# Finding the share of Zn replaced by Hg that gives ZnSe (wurtzite) a chosen Poisson's ratio

Using PBEsol in the unnamed code, we look for the share of Zn replaced by Hg that brings the Poisson's ratio of ZnSe (wurtzite) to 0.3767, within 0.0030. You may choose only among 0, 25, 50, 75 and 100 %, since no other settings can be run.

The search begins with a run at 50 %, which gives 0.3475.

We are below the target, but one run cannot tell us the direction. A second run at 100 % gives 0.3746. With this result close enough to 0.3767, the search ends after two runs.